Out of 13 crystals that contain lithium, I want one whose formation energy comes to −1.7182 eV/atom within 0.0800 eV/atom. The calculations use PBEsol in Quantum ESPRESSO 7.5, and I do them for one candidate at a time. From earlier calculations I already have the mean nearest-neighbour distance of every candidate. They are listed here.

```json
[
  {"candidate": "Na5Li3O4", "structure": "P-43m", "mean nearest-neighbour distance (Å)": 2.2585},
  {"candidate": "BaLi2", "structure": "P6/mmm", "mean nearest-neighbour distance (Å)": 3.2982},
  {"candidate": "LiV2HO6", "structure": "R3", "mean nearest-neighbour distance (Å)": 1.6600},
  {"candidate": "Li3NbS4", "structure": "P-43m", "mean nearest-neighbour distance (Å)": 2.3579},
  {"candidate": "Li2YB2C", "structure": "I4/mmm", "mean nearest-neighbour distance (Å)": 1.9273},
  {"candidate": "LiAlPF", "structure": "P6_3mc", "mean nearest-neighbour distance (Å)": 2.0768},
  {"candidate": "Li3AsO4", "structure": "I4/mmm", "mean nearest-neighbour distance (Å)": 1.9056},
  {"candidate": "Na2LiF6", "structure": "P321", "mean nearest-neighbour distance (Å)": 2.0994},
  {"candidate": "LiAgTe", "structure": "half-Heusler", "mean nearest-neighbour distance (Å)": 2.8160},
  {"candidate": "Li2Pt", "structure": "P6/mmm", "mean nearest-neighbour distance (Å)": 2.4749},
  {"candidate": "Li2AgF3", "structure": "P-3m1", "mean nearest-neighbour distance (Å)": 2.0859},
  {"candidate": "LiAg5Ge2", "structure": "Pm", "mean nearest-neighbour distance (Å)": 2.7909},
  {"candidate": "LiCd5O3F5", "structure": "R3m", "mean nearest-neighbour distance (Å)": 2.1458}
]
```

Earlier results for crystals that contain lithium show that those with a larger mean nearest-neighbour distance mostly have a higher formation energy. I used this to guide the choice.

For LiAg5Ge2, the first candidate, I get −0.0530 eV/atom. The value lies above the target, which points to a smaller mean nearest-neighbour distance. The next candidate is Li3AsO4, with 1.9056 Å, and it yields −1.7376 eV/atom. The result meets the target value −1.7182 eV/atom, so this is the crystal I was looking for.